### Selecting by elastic constant C13 from a set of crystals that contain antimony

Which of 11 crystals that contain antimony has an elastic constant C13 of 68.1 GPa, within 2.0 GPa? The elastic constant C13 is calculated with MACE-MPA-0 in MACE, one candidate at a time.

For each candidate, the mean nearest-neighbour distance is available from earlier calculations, as listed here.

```
candidate           mean nearest-neighbour distance (Å)
Ga3SbP2 (P3m1)                                     2.42
AlNi2Sb (P4mm)                                     2.46
Sb2SeO2 (I4/mmm)                                   2.46
Ga2B2Sb3P (R3m)                                    2.28
GeSb7 (R3m)                                        2.86
Ba2AlSbO6 (P4/mmm)                                 2.16
Ga3SbAs4 (P3m1)                                    2.53
AlIn2TlSb4 (P-4m2)                                 2.81
InB5Sb4P2 (P3m1)                                   2.18
AlIn4Sb2As3 (R3m)                                  2.69
InCoNi2Sb (P3m1)                                   2.49
```

For crystals that contain antimony, earlier results suggest that the elastic constant C13 tends to be lower when the mean nearest-neighbour distance is larger. We let this guide the search.

1. Our first choice is AlIn2TlSb4, which gives 34.9 GPa.
2. We are below the target, so we move to AlNi2Sb, with a smaller mean nearest-neighbour distance of 2.46 Å. Its result is 68.0 GPa.

Since this crystal meets the target, the search is finished after two runs.